Dependence of the minimum direct gap of SnO2 (Pbcn) on biaxial strain in the (010) plane

The question is which biaxial strain in the (010) plane brings the minimum direct gap of SnO2 (Pbcn) to 1.148 eV, within 0.020 eV. It is answered by RPBE calculations carried out with GPAW. Before the calculations, the structures were relaxed using PBEsol. Runs are available at -2, -1, 0, +1 and +2 % and at no intermediate or further settings.

A first run at 0 % results in 1.426 eV. The result is too high. A second run at -1 % is needed to see the direction of the change and gives 1.539 eV. A linear estimate based on the last two runs gives +2.5 %. This is rounded to the nearest available setting, +2 %, which gives 1.135 eV. The result is within the tolerance, which ends the search. In total, three runs were needed.